Among 10 crystals that contain indium, one with a minimum direct gap of 3.825 eV within 0.100 eV is searched for. Each candidate is calculated in turn with PBEsol using VASP.

Earlier calculations give the following values of mean nearest-neighbour distance for the candidates.

| candidate | mean nearest-neighbour distance (Å) |
|---|---|
| Sr2YInSe5 (Cmc2_1) | 2.7752 |
| Y3In4N7 (C2/m) | 2.3446 |
| YIn3C3 (P6_3/mmc) | 2.3046 |
| Al7InN8 (P-3m1) | 2.0346 |
| Sc3In5N8 (Cmm2) | 2.1214 |
| Al3In2Sb2P3 (Cm) | 2.4696 |
| ScAlIn2N4 (C2/m) | 2.1720 |
| Al7InN8 (Cmmm) | 2.0087 |
| LiHf2InO6 (R3) | 2.0417 |
| In2Pb2O5 (Ima2) | 2.1661 |

Among crystals that contain indium, a larger mean nearest-neighbour distance has mostly been found together with a smaller minimum direct gap in earlier calculations, and the search is guided accordingly.

First, Sr2YInSe5 is calculated. Its minimum direct gap is 1.262 eV. The result is too low. Y3In4N7, whose mean nearest-neighbour distance is smaller at 2.3446 Å, follows and gives 1.288 eV. Since the value is too low, Al7InN8 (Cmmm) is calculated next for its smaller mean nearest-neighbour distance of 2.0087 Å. The result is 3.796 eV. The crystal sought is thus identified after three runs.